Find the strain along [100] under uniaxial stress that brings the volume per atom of Si2GeO6 (C2) to 13.54 Å³ within 0.02 Å³. Calculations use PBE in GPAW. Only -3, -2, -1 and 0 % may be used as settings for the runs.

We start at 0 % and obtain 13.66 Å³. So far the result is too high, and stretching a crystal usually gives it more volume. This points to −2 %, where we obtain 13.48 Å³. A straight line through the last two runs reaches the target at about −1.3 %. The nearest available setting is −1 %, which gives 13.58 Å³. Neither −2 % nor −1 % gives a result within the tolerance, although the target of 13.54 Å³ lies between them and no setting exists in between. The closest result is that of −1 %, namely 13.58 Å³. A straight line through the two results meets the target at about −1.4 %.